At which biaxial strain in the (0001) plane does the band gap of GaIn2P3 (P3m1) reach 1.150 eV, within 0.008 eV? HSE06@PBE calculations in GPAW answer this. The geometries were relaxed with PBEsol prior to these calculations. The answer is limited to the computed settings, which are 0, +0.5, +1 and +1.5 %.

The search begins at 0 % with a result of 1.323 eV. A value above the target at the end of the range leaves only one direction open. The run with +1 % comes next and gives 1.238 eV. Continuing in the same direction, the run at +1.5 % gives 1.153 eV. This satisfies the tolerance. No more settings are tried.

Below is a list of all runs, in the order in which they were made.

| strain (%) | band gap (eV) |
|---|---|
| 0 | 1.323 |
| 1 | 1.238 |
| 1.5 | 1.153 |